### Which biaxial strain in its plane gives PtSnS4 (single layer) the ionisation energy we want?

For PtSnS4 (single layer), which biaxial strain in its plane gives an ionisation energy of 6.216 eV, within 0.010 eV? I find out by running PBEsol calculations in GPAW 26.7.0. I can only run the calculations at 0, +1.2, +2.4 and +3.6 %, so the answer must be picked from these settings.

My first run, at 0 %, gives 6.070 eV.

Too low on the first run, at a setting that cannot be pushed further: so the remaining candidates all lie on one side. The next run uses +2.4 % and gives 6.218 eV.

The result lies within the tolerance, so I am done after two runs.

If I interpolate between the runs, I expect exactly 6.216 eV at about +2.37 %.